Search among crystals that contain hafnium for a target effective hole mass

This search covers 8 crystals that contain hafnium. It looks for an effective hole mass of 0.38 mₑ, within 0.07 mₑ. Each run is a PBE calculation in CP2K for a single candidate. The calculations used structures relaxed earlier with r2SCAN. Known values of the band gap from earlier calculations are listed for all candidates.

```
candidate	band gap (eV)
BaSrHfPbO6 (F-43m)	2.475
HfSiSn2O8 (Pmmm)	1.576
Sc2HfGeO7 (Cm)	4.365
HfTiSn2O6 (Fm-3m)	1.800
ZrHfSnPb3O9 (Pm)	2.737
Zr3HfS8 (Amm2)	0.855
Zr3HfSe8 (Amm2)	0.355
Ba3HfTi2O9 (P-3m1)	2.095
```

Guide for the search: earlier results for crystals that contain hafnium. In these, the effective hole mass is mostly larger where the band gap is larger. The first calculation is for Zr3HfSe8. The result is 0.26 mₑ. The value lies below the target. So the next candidate should have a larger band gap. Zr3HfS8 is chosen, at 0.855 eV. Its result is 0.39 mₑ. The condition is fulfilled by this crystal. No further candidates are examined.